## Finding a target effective hole mass among crystals of two elements

We search 10 crystals of two elements for an effective hole mass of 1.72 mₑ within 0.05 mₑ, running PBE in GPAW for one candidate after another. Structures come from an earlier relaxation with PBEsol. For each candidate, the band gap is already known from previous calculations:

| candidate | band gap (eV) |
|---|---|
| PbBr2 (rutile) | 2.473 |
| CaSe (rock salt) | 2.003 |
| TlCl (Cmcm) | 2.228 |
| SnO2 (P4_2/nmc) | 0.993 |
| GeF2 (P2_12_12_1) | 3.947 |
| BP (wurtzite) | 1.114 |
| BaTe (rock salt) | 1.485 |
| LiCl (rock salt) | 6.495 |
| BeTe (wurtzite) | 2.965 |
| CdF2 (fluorite) | 3.051 |

Earlier results for crystals of two elements show that those with a larger band gap mostly have a larger effective hole mass. This guides the choice of the next candidate.

First, CaSe is calculated, giving an effective hole mass of 0.39 mₑ. Since the value is too low, we choose GeF2, whose band gap is larger at 3.947 eV. The result is 1.70 mₑ. This crystal matches the target of 1.72 mₑ, and the search ends after two runs.